The task is to find the share of Mo replaced by Ta at which WMo (Ama2) has a volume per atom of 16.24 Å³, within 0.05 Å³, using r2SCAN in VASP. The choice is limited to 0, 25, 50, 75 and 100 %, since runs are possible only there.

Starting at 75 %, the value is 16.96 Å³. A second run is needed to find the direction, as the value is too high. At 100 % it gives 17.27 Å³. A straight line through the last two runs reaches the target at about 17 %. The nearest available setting, 25 %, gives 16.34 Å³. The target is still further on, so 0 % comes next. It gives 16.07 Å³. Between 0 % and 25 % no further setting exists, although the target of 16.24 Å³ falls between their results. Neither is close enough. 25 % comes closest, at 16.34 Å³, and a straight line through both results reaches the target at roughly 16 %.